I looked for the pressure that brings the lattice parameter a of HgTe (zinc blende) to 6.50 Å, within 0.01 Å, using PBE in VASP. Keep in mind that runs are only possible at 0, 1, 2, 3 and 4 GPa, so the answer has to be one of those settings.

Starting at 2 GPa, the result is 6.54 Å. The current value is too high, and pressure usually shortens the lattice parameters. That makes 4 GPa the sensible next step. It gave 6.45 Å. The linear estimate from the last two runs is about 2.9 GPa. I used the nearest available setting, 3 GPa, and got 6.50 Å. That's within the tolerance, so the search is done.

Below is the full list of runs, in the same order as they were carried out.

| pressure (GPa) | a (Å) |
|---|---|
| 2 | 6.54 |
| 4 | 6.45 |
| 3 | 6.50 |